Which of 14 crystals that contain iron has a mean nearest-neighbour distance of 2.7990 Å, within 0.0300 Å? To answer this, the mean nearest-neighbour distance is calculated for one candidate at a time with r2SCAN+rVV10 in VASP.

Each candidate is listed below together with its mean atomic mass, which is already known.

| candidate | structure | mean atomic mass (u) |
|---|---|---|
| FeH2O2 | P-3m1 | 17.97 |
| FeCl2 | CdI2 type | 42.25 |
| FeBr2 | CdI2 type | 71.88 |
| FeS2 | Pnnm | 39.99 |
| ScFeO3 | P4mm | 29.76 |
| FeNi3 | Cu3Au type | 57.98 |
| FePt | P4/mmm | 125.46 |
| MnFePd2 | I-4m2 | 80.91 |
| FeCoPI | Pmm2 | 68.16 |
| FeCoPCl | Pmm2 | 45.30 |
| FeCl2 | C2/m | 42.25 |
| FeCoNi2 | Heusler | 58.04 |
| NbFeSb | half-Heusler | 90.17 |
| FeI2 | CdI2 type | 103.21 |

The choice is guided by earlier results for crystals that contain iron: within that group, those with a higher mean atomic mass mostly show a larger mean nearest-neighbour distance.

The search starts with FeCoPCl, which gives 2.1587 Å. Since the result falls short of the target, FeI2 is chosen next for its higher mean atomic mass of 103.21 u. Its value is 2.8157 Å. The search therefore ends here, after two runs, with this crystal as the answer.